This entry determines the biaxial strain in its plane at which W2SeS3 (single layer) attains a minimum direct gap of 1.764 eV, within a tolerance of 0.020 eV. The calculations use PBEsol and were run in GPAW. It should be understood that results can be obtained solely at 0, +0.75, +1.5 and +3 %.

The initial run is made at 0 %. It gives 1.837 eV. The first run used a setting at one end of the available range, and its result was too high. Only settings on one side therefore remain, and the next run uses +1.5 %, which gives 1.677 eV. A linear estimate from the last two results places the target near +0.68 %. The run is therefore made at +0.75 %, the closest setting available, and yields 1.759 eV. It agrees with the target of 1.764 eV within the tolerance, which concludes the search.